## Which of the crystals of four elements has the wanted mean nearest-neighbour distance

The target is a mean nearest-neighbour distance of 2.464 Å, within 0.030 Å. There are 12 crystals of four elements to choose from. Each is calculated in turn with PBE in the unnamed code. For each candidate, the known mean atomic mass is shown in the table.

| candidate | structure | mean atomic mass (u) |
|---|---|---|
| ZnCdSeS | P-4m2 | 72.21 |
| ZrGe3Sn2O9 | P-3m1 | 46.03 |
| SrPbBi4O8 | Amm2 | 89.91 |
| NaLiSn4As4 | P2/m | 80.45 |
| Co5Ru3Si2Ge2 | Pmm2 | 66.61 |
| Hf2Si4Ge5C | P3m1 | 70.37 |
| PdPt3Si2Ge2 | Pm | 111.64 |
| Sc2Al2InN5 | Cm | 32.87 |
| YAlInN3 | P3m1 | 45.45 |
| YScAl2O6 | I-42m | 28.38 |
| Cs2RbGe3I9 | P-3m1 | 114.09 |
| SnPbSeS | R3m | 109.24 |

Earlier results for crystals of four elements show a trend. Those with a higher mean atomic mass mostly have a larger mean nearest-neighbour distance. We use this to guide the choice. Hf2Si4Ge5C is the first candidate. It gives 2.343 Å. The result is below the target. The next choice is NaLiSn4As4, with a higher mean atomic mass of 80.45 u. It gives 2.769 Å. Joining the last two results by a straight line points to a mean atomic mass near 73.23 u. ZnCdSeS is nearest among those left, with 72.21 u, and gives 2.474 Å. This is the crystal we were looking for. No more candidates are needed.